At which strain along [110] under uniaxial stress does the density of SrTiO3 (cubic perovskite) come to 5.142 g/cm³, to within 0.005 g/cm³? This is answered here by PBEsol calculations using VASP 6.6.1. Only the settings -2, -1, 0, +1 and +2 % can be used for runs.

The search is begun at 0 %, where 5.153 g/cm³ is found.

Because stretching a crystal usually lowers its density, a value that is too high indicates on which side the search should continue. Accordingly, +1 % is tried next, and 5.126 g/cm³ is obtained.

A setting that meets the tolerance is not found. The target, 5.142 g/cm³, is bracketed by the results for the neighbouring settings 0 % and +1 %. The closer of these is 0 %, which gives 5.153 g/cm³. An estimate of about +0.4 % for the setting that would reach the target is obtained by linear interpolation.